Finding a target elastic constant C11 among crystals that contain sulfur

Target: an elastic constant C11 of 123.86 GPa, tolerance 9.00 GPa, among 8 crystals that contain sulfur. The calculations use RPBE in SIESTA and treat one candidate at a time.

The formation energy of each candidate is known from earlier calculations and appears below.

```
candidate   structure  formation energy (eV/atom)
Hg4TeS3         P-4m2                      -0.400
ZnCd2Te2S        P3m1                      -0.439
MgCd3Se2S2       P3m1                      -0.835
BeCdSeS          P3m1                      -0.488
CdHgSeS          P3m1                      -0.462
Hf2SN2       P6_3/mmc                      -1.812
TiCdSO2        P4/mmm                      -1.748
YPbPS          P4/mmm                      -1.064
```

For crystals that contain sulfur, earlier results link a higher formation energy to a lower elastic constant C11 in most cases. The search uses this to pick candidates. The candidate CdHgSeS goes first and gives 60.89 GPa. The result stays under the target. The next candidate, MgCd3Se2S2, has a lower formation energy (-0.835 eV/atom) and gives 68.44 GPa. The value is too low. Next comes TiCdSO2, with a lower formation energy of -1.748 eV/atom, and it gives 337.48 GPa. The linear estimate from the last two results is a formation energy of about -1.023 eV/atom. The nearest remaining candidate is YPbPS, at -1.064 eV/atom, which gives 124.39 GPa. This is the crystal sought. The search takes four runs in all.